### Controlling the density of Ta2NbSi3Ge3 (C2) through the strain along [100] under uniaxial stress

We searched for the strain along [100] under uniaxial stress that brought the density of Ta2NbSi3Ge3 (C2) to 8.912 g/cm³, within 0.004 g/cm³, using PET-OMat-S calculations performed with UPET. The grid of settings comprised 0, +0.5, +1 and +1.5 % only.

A first calculation was made at +0.5 % and gave 8.938 g/cm³.

The value obtained so far was too high. Since stretching a crystal usually lowers its density, the next run used +1 %, which gave 8.910 g/cm³.

This lay close enough to the target of 8.912 g/cm³, and the search stopped after two runs.

Interpolation between the runs placed exactly 8.912 g/cm³ at about +0.964 %.